To find a crystal among 10 crystals that contain scandium with a Debye temperature of 211.5 K to within 20.0 K, sequential SevenNet-l3i5 calculations were carried out in SevenNet. The previously known mean atomic mass of the candidates is tabulated below.

| candidate | mean atomic mass (u) |
|---|---|
| CaScAl4 (Pmma) | 32.2 |
| Sc2SnPbO6 (R-3) | 51.2 |
| ScAlO3 (R-3) | 24.0 |
| YSc2In2N5 (P1) | 47.8 |
| ScAl3 (Cu3Au type) | 31.5 |
| ScGaO3 (P6_3cm) | 32.5 |
| Sc4AlN5 (I4/mmm) | 27.7 |
| ScAuO2 (R-3m) | 68.5 |
| Sc2ZrSiO7 (Cm) | 29.2 |
| La3ScO (Pm-3m) | 95.5 |

For crystals that contain scandium, earlier results indicated that the Debye temperature was mostly lower when the mean atomic mass was higher. The choice of candidates followed this trend. The calculation for CaScAl4, the first candidate, yielded 425.1 K. As the result was too high, Sc2SnPbO6 followed, with a higher mean atomic mass of 51.2 u. It gave 414.4 K. The value lay above the target, and the search moved to a higher mean atomic mass. The candidate ScAuO2, with a mean atomic mass of 68.5 u, gave 290.7 K. To lower the result, we selected La3ScO, whose mean atomic mass of 95.5 u was higher, and obtained 201.2 K. The search among crystals ended here, as this candidate matched the target within the tolerance.